Which of 12 crystals that contain niobium has a density of states near the Fermi level of 0.391 states/eV per atom, within 0.030 states/eV per atom? To answer this, the density of states near the Fermi level is calculated for one candidate at a time with AM05 in ABINIT. The structures used had previously been relaxed with r2SCAN.

The search is guided by the mean atomic mass, known for all candidates and given below.

\begin{tabular}{lr}
\hline
candidate & mean atomic mass (u) \\
\hline
NbW (R-3m) & 138.4 \\
HfTaNbN3 (P3m1) & 82.4 \\
NbW (Cmme) & 138.4 \\
TiTaNbN3 (P3m1) & 60.6 \\
HfNbW2Si4 (Pmm2) & 93.9 \\
HfNbRu2Mo4 (P4/mmm) & 107.2 \\
Nb4CN3 (Cmmm) & 53.2 \\
NbCrAlC (P-6m2) & 46.0 \\
NbW (Cmmm) & 138.4 \\
TiTa2NbC4 (C2/m) & 68.8 \\
HfNbW2Mo4 (P4/mmm) & 127.9 \\
HfTa2NbMo4 (P4/mmm) & 127.1 \\
\hline
\end{tabular}

Among crystals that contain niobium, a higher mean atomic mass has mostly gone with a higher density of states near the Fermi level in earlier results, and the choice of candidates is guided by this.

The first candidate is HfNbW2Si4, with a density of states near the Fermi level of 0.431 states/eV per atom. Since the result exceeds the target, HfTaNbN3 is chosen next for its lower mean atomic mass of 82.4 u. Its value is 0.410 states/eV per atom. The crystal sought has therefore been found, after two runs.